# A crystal with the wanted volume per atom among crystals that contain fluorine

The task is to find, among 12 crystals that contain fluorine, one with a volume per atom of 16.6 Å³ within 0.3 Å³. The volume per atom is calculated with PBE+U in VASP 6.6.1, candidate by candidate.

For guidance, the table gives the mean atomic mass of every candidate, already known.

| candidate | structure | mean atomic mass (u) |
|---|---|---|
| MnCdAgF6 | C2/c | 43.2 |
| K2Mn3CuF12 | R-3m | 29.7 |
| Cs2InFeF6 | Fm-3m | 55.0 |
| Li2Ni3O3F2 | I4/mmm | 27.6 |
| Li2V3O4F4 | Pm | 23.6 |
| Cs3Co2F9 | P6_3/mmc | 49.1 |
| CaCr2F10 | C2 | 25.7 |
| Ba2NiPdF9 | P2_1 | 47.0 |
| GdHfF7 | P2_1 | 52.1 |
| K2CaCo2F8 | R-3m | 29.9 |
| FeReF7 | P2_1/m | 41.7 |
| Cs2ZrNi3F12 | R-3m | 42.3 |

The choice is guided by earlier results for crystals that contain fluorine: there, a higher mean atomic mass mostly means a larger volume per atom.

We start with Li2V3O4F4. Its volume per atom comes out as 11.5 Å³. The value falls short, so we choose a higher mean atomic mass. FeReF7, with 41.7 u, gives 13.3 Å³. Below target. The next candidate, GdHfF7, has a higher mean atomic mass of 52.1 u and gives 16.4 Å³. This crystal is therefore the one looked for. Search complete after three runs.